We searched 14 crystals that contain sodium for one with a minimum direct gap of 6.328 eV, within 0.200 eV. Each candidate was calculated in turn with G0W0@PBE in ABINIT. Structural relaxation had been done with PBE before these calculations.

The known mean atomic mass of every candidate is listed below.

| candidate | mean atomic mass (u) |
|---|---|
| CsNaI2 (P-3m1) | 102.42 |
| KNaCl2 (P-3m1) | 33.25 |
| NaNO3 (R3m) | 17.00 |
| NaNbO3 (R3m) | 32.78 |
| KNaHI (P4mm) | 47.50 |
| Na3BrCl2 (P-6m2) | 36.63 |
| NaNO3 (R32) | 17.00 |
| NaLaAsI (P4/mmm) | 90.93 |
| CsNaTe (P4/nmm) | 94.50 |
| NaCl (rock salt) | 29.22 |
| Na2CuBr2Cl (P3m1) | 50.80 |
| NaLiCl2 (P4/mmm) | 25.21 |
| NaBr (rock salt) | 51.45 |
| Na2S (P6_3/mmc) | 26.01 |

Earlier results for crystals that contain sodium show that those with a higher mean atomic mass mostly have a smaller minimum direct gap. We used this to guide the choice.

The first candidate is NaLiCl2. Its minimum direct gap is 8.241 eV. The result exceeds the target. KNaHI, with its higher mean atomic mass of 47.50 u, gives 5.953 eV. The result falls short of the target. Na3BrCl2, with its lower mean atomic mass of 36.63 u, gives 6.467 eV. The result is within the tolerance, so the search ends with this crystal after three runs.